Target: a lattice parameter b of 7.1284 Å for ZrCl4 (P2/c), within 0.0300 Å. Setting varied: pressure. Each run is calculated with PBE+D3(BJ) in GPAW. Calculations can be performed at 0, 1.5, 3 and 6 GPa only.

A first calculation at 0 GPa gives 7.3722 Å.

The result is too high, and because pressure usually shortens the lattice parameters, the search moves to 1.5 GPa. This run gives 7.1097 Å. That lies within the tolerance, which ends the search.